This search targets a density of 5.8 g/cm³, within 0.1 g/cm³, for Ba2ZrSnO6 (P4/mmm), varying the share of Ba replaced by Sr. All runs use rigid-ion Morse in LAMMPS. Runs can be performed at 0, 25, 50, 75 and 100 %, and at no other setting.

Run 1 is made at 25 % and gives 6.4 g/cm³. This is above the target, and a single run does not show which way to go, so a second run is made at 0 %. It gives 6.7 g/cm³. A straight line through the last two runs reaches the target at about 75 %. The nearest available setting is 75 %, which gives 6.0 g/cm³. The linear estimate from the last two runs is about 96 %. The run is made at 100 %, the nearest available setting, and gives 5.7 g/cm³. The result agrees with the target of 5.8 g/cm³ within the tolerance, so no further runs were made.

For reference, the runs are tabulated below in the order in which they were made.

| share replaced (%) | density (g/cm³) |
|---|---|
| 25 | 6.4 |
| 0 | 6.7 |
| 75 | 6.0 |
| 100 | 5.7 |